For MoS2 (2H-MoS2 type), the pressure that gives a width of the top valence band of 2.18 eV within 0.03 eV is determined with r2SCAN+rVV10, using the unnamed code. No settings other than 0, 0.9, 2.1, 4.2, 4.5, 9, 15 and 22.5 GPa can be used for runs.

At 22.5 GPa, a value of 2.34 eV is obtained in the first run.

4.5 GPa was chosen next and gave 1.89 eV. It was selected because the first run, made at an extreme setting, gave a value that was too high, which leaves only the settings on one side.

A linear estimate from the last two runs places the target at about 16.10 GPa. The run is made at 15 GPa, the nearest available setting, and gives 2.17 eV.

With this, 2.18 eV is reached within the tolerance, and no further setting is tried.